Finding a match for a given transverse speed of sound in crystals of space group Fm-3m

There are 11 crystals of space group Fm-3m. We need one with a transverse speed of sound of 1.21 km/s within 0.10 km/s. Each candidate is run separately with HSE06 in VASP 6.6.1. Earlier calculations give the mean nearest-neighbour distance of each candidate:

| candidate | mean nearest-neighbour distance (Å) |
|---|---|
| Sr2NbAlO6 | 2.09 |
| Cs2PtCl6 | 2.63 |
| Rb2PtCl6 | 2.60 |
| Sr2TiSnO6 | 2.13 |
| Ba2ZrTiO6 | 2.17 |
| Sr2LuFeO6 | 2.07 |
| Ca2NbAlO6 | 2.05 |
| K2PtCl6 | 2.58 |
| Sr2YFeO6 | 2.08 |
| Ba2TiPbO6 | 2.17 |
| NbAlPb2O6 | 2.10 |

Earlier results on crystals of space group Fm-3m are used here. In that group, the transverse speed of sound is mostly lower where the mean nearest-neighbour distance is larger. Start: Sr2YFeO6, with a transverse speed of sound of 3.67 km/s. Too high. We choose K2PtCl6, with a larger mean nearest-neighbour distance of 2.58 Å. It gives 1.49 km/s. Too high. Next is a crystal with a larger mean nearest-neighbour distance: Cs2PtCl6, at 2.63 Å. It gives 1.18 km/s. Cs2PtCl6 gives 1.18 km/s. This is within tolerance. Done in three runs.